### Which biaxial strain in the (0001) plane gives B2SbN (P3m1) the wanted volume per atom

The aim is the biaxial strain in the (0001) plane at which the volume per atom of B2SbN (P3m1) comes to 12.627 Å³, within 0.030 Å³. The runs use PBE in VASP. Only the settings -1, 0, +1 and +2 % can be computed.

Run one, at 0 %: 12.226 Å³. The value so far is too low. Since stretching a crystal usually gives it more volume, the next run uses +1 %, which gives 12.435 Å³. By a linear estimate the target lies at about +1.9 %. The run at +2 %, the nearest setting, gives 12.646 Å³. This is within the tolerance, so the search ends.